I wanted to find the pressure at which the minimum direct gap of Zr2Al2O7 (C2/m) reaches 3.348 eV, within 0.008 eV, using LDA calculations in CP2K. The crystal structures were relaxed beforehand with r2SCAN. Calculations can be carried out at 0, 4, 8 and 12 GPa and at no other setting.

At 12 GPa, the first result was 3.321 eV. I started at the end of the available range and got a value that was too low. That leaves only the settings on one side, and I continued with 8 GPa, which gave 3.323 eV. I continued in the same direction to 4 GPa, since the previous step had not gone far enough. It gave 3.354 eV. The result lies within the tolerance of the target, so no further runs are needed.